# Crystals that contain tantalum: selection by maximum zone-centre phonon frequency without LO shift

This report covers a search among 12 crystals that contain tantalum for a maximum zone-centre phonon frequency without LO shift of 251 cm⁻¹ within 20 cm⁻¹. Each candidate is calculated separately with rVV10 in the unnamed code. Table of mean nearest-neighbour distances for all candidates, taken from earlier calculations:

| candidate | structure | mean nearest-neighbour distance (Å) |
|---|---|---|
| TaWSe4 | P-6m2 | 2.60 |
| TaMoTe4 | P-6m2 | 2.80 |
| TaSe5 | Cmcm | 2.58 |
| TaBr3O | C2/m | 2.37 |
| TaNbS4 | P-6m2 | 2.50 |
| TaWS4 | P-6m2 | 2.47 |
| TaS2 | R3m | 2.50 |
| TaS2 | P6_3/mmc | 2.50 |
| TaWTe4 | P-3m1 | 2.80 |
| TaSnSe2S2 | P-3m1 | 2.63 |
| TaWTe4 | P-6m2 | 2.80 |
| Sr2TaBiO6 | Pmm2 | 2.12 |

Guiding rule, from earlier results for crystals that contain tantalum: the mean nearest-neighbour distance and the maximum zone-centre phonon frequency without LO shift mostly move in opposite directions, so a larger mean nearest-neighbour distance points to a lower maximum zone-centre phonon frequency without LO shift.

The first candidate is TaWSe4. Its maximum zone-centre phonon frequency without LO shift comes out as 278 cm⁻¹. Above target. The next candidate, TaSnSe2S2, has a larger mean nearest-neighbour distance of 2.63 Å and returns 337 cm⁻¹. Contrary to the guiding rule, TaSnSe2S2 is further from the target. Other factors besides mean nearest-neighbour distance are involved, and the search goes on. Since the result is above target, TaMoTe4 is chosen for its larger mean nearest-neighbour distance of 2.80 Å. It gives 260 cm⁻¹. This is the crystal that was looked for, and the search ends.